At which biaxial strain in the (010) plane does the density of HfNb3N4 (Pmm2) reach 9.909 g/cm³, within 0.020 g/cm³? Calculations with PBEsol in VASP answer the question. Calculations are available only at -1.5, -0.75, 0, +0.75 and +1.5 %.

The first run, at 0 %, gives 10.018 g/cm³. So far the value is too high. It is known that stretching a crystal usually lowers its density, and this points to +1.5 % as the next setting. The calculation there gives 9.804 g/cm³. The last two runs, joined by a straight line, point to about +0.76 %. The nearest setting on offer is +0.75 %. It gives 9.910 g/cm³. The result is within the tolerance, and with that the search is complete after three runs.